To find the pressure at which the entropy at 298 K of BP (zinc blende) comes to 9.50 J/(K·mol of atoms), give or take 0.04 J/(K·mol of atoms), I did a series of PBEsol runs in Quantum ESPRESSO 7.5. Runs are possible at 0, 5, 10 and 20 GPa and at no other settings.

I started at 0 GPa, which gives 9.97 J/(K·mol of atoms).
The next run uses 5 GPa and gives 9.71 J/(K·mol of atoms). I chose it because the first run, made at the extreme setting, gave a result that was too high, so only settings on one side were left.
Drawing a straight line through the last two results puts the target near 9.0 GPa. So next is 10 GPa, giving 9.49 J/(K·mol of atoms).
That is close enough to 9.50 J/(K·mol of atoms), so I ended the search here.